# Looking through crystals of the Cu3Au type that contain ruthenium for a target bulk modulus

I looked for a crystal with a bulk modulus of 198 GPa, within 5 GPa, among 8 crystals of the Cu3Au type that contain ruthenium, working through them one at a time with PBE in VASP.

Earlier calculations give the mean nearest-neighbour distance for every candidate, and I have collected these in the following table.

```
candidate,mean nearest-neighbour distance (Å)
PtRu3,2.717
IrRu3,2.703
NbRu3,2.752
Ag3Ru,2.875
TaRu3,2.756
Co3Ru,2.528
Ir3Ru,2.725
Pd3Ru,2.760
```

Since earlier results for crystals of the Cu3Au type that contain ruthenium show that a larger mean nearest-neighbour distance mostly comes with a lower bulk modulus, I let this guide the choice.

1. The search began with IrRu3, at 323 GPa.
2. To bring the value down, the next candidate needed a larger mean nearest-neighbour distance, so I took Ag3Ru (2.875 Å), which gave 123 GPa.
3. The value fell short, so I went on to Pd3Ru, whose mean nearest-neighbour distance of 2.760 Å is smaller. It came out at 201 GPa.

That matches 198 GPa, so this crystal is the one the search was after.